Which biaxial strain in its plane gives InBiPBr (single layer) the wanted maximum zone-centre phonon frequency without LO shift

Finding the biaxial strain in its plane at which the maximum zone-centre phonon frequency without LO shift of InBiPBr (single layer) is 247.3 cm⁻¹, within 0.7 cm⁻¹, took several PBE calculations in VASP, which I describe below. Runs are possible only at 0, +1, +2 and +4 %, so that is the set of settings to choose from.

My starting point was +2 %, and the result there was 243.6 cm⁻¹.

It was too low, and without a second point I had no idea which way to go, so I ran +1 % as well, giving 246.9 cm⁻¹. Since this lies within the tolerance, the search was complete after two runs.